Choosing among crystals that contain tellurium to match a set minimum direct gap

We want to find, among 10 crystals that contain tellurium, one with a minimum direct gap of 1.2 eV, give or take 0.1 eV. Candidates are calculated one after another with LDA in FLEUR MaX-R8.1. Before these calculations, all structures had been relaxed using PBEsol. The following table lists the candidates together with their mean atomic mass, known beforehand.

```
candidate   structure  mean atomic mass (u)
SrLi3GaTe4      P-43m                    77
CdTe         wurtzite                   120
NaAlTe2        I4/mcm                    76
MgZnTeSe          R3m                    74
Pb5Te3Se2        C2/m                   158
Cd3Te2Se         Imm2                   112
ZnCdTe2         P-4m2                   108
KHgTe            C2/m                   122
CsLaTe2          R-3m                   132
Pb2TeSe          R-3m                   155
```

In earlier work on crystals that contain tellurium, the minimum direct gap has generally been smaller where the mean atomic mass is higher, so we pick candidates with that in mind. Starting with ZnCdTe2, the result is 0.7 eV. Too low, then, so we look for a lower mean atomic mass and pick NaAlTe2 (76 u). The result is 1.2 eV. That makes this the crystal we were after, and the search is complete.